# Transverse strain of CoPtSiGe (P2_1) as a function of strain along [100] under uniaxial stress

The aim is to find the strain along [100] under uniaxial stress at which the transverse strain of CoPtSiGe (P2_1) reaches 0.86 %, within 0.10 %. This is determined by calculations with PBE in CP2K. The set of admissible settings is restricted to -2.4, -1.2, +1.2 and +2.4 %.

The first run, at +1.2 %, gives -0.52 %.

The present value is too low. As a crystal that is stretched in one direction usually shrinks across it, the appropriate next setting is -1.2 %. The calculation at this setting gives 0.53 %.

The straight line through the two latest results crosses the target at about -2.0 %. Accordingly, the next run is made at -2.4 %, the closest available setting. It gives 1.06 %.

No available setting reproduces 0.86 % within the tolerance. The neighbouring settings -2.4 % and -1.2 % bracket the target, and the better of them, -2.4 %, gives 1.06 %. A straight line through both results reaches the target at approximately -1.9 %.